**Finding the pressure that gives NaIn2AgS4 (C2/m) a chosen band gap**

I want to find the pressure at which NaIn2AgS4 (C2/m) has a band gap of 0.86 eV, within 0.01 eV. For this I use PBEsol in GPAW. I can only run the calculation at 0, 1, 2 and 3 GPa, so I will restrict the search to these settings.

The first run, at 0 GPa, gives 0.84 eV. Since the first run sat at the edge of the range and fell short, I can only move in one direction. I take 2 GPa and obtain 0.95 eV. One result at 0 GPa and one at 2 GPa enclose the target. The run at 1 GPa, between the two, gives 0.90 eV. I cannot reach 0.86 eV with the settings available. The neighbours 0 GPa and 1 GPa bracket it without either being within the tolerance. My best choice is 0 GPa, with 0.84 eV, and a straight line between the two results suggests about 0.3 GPa.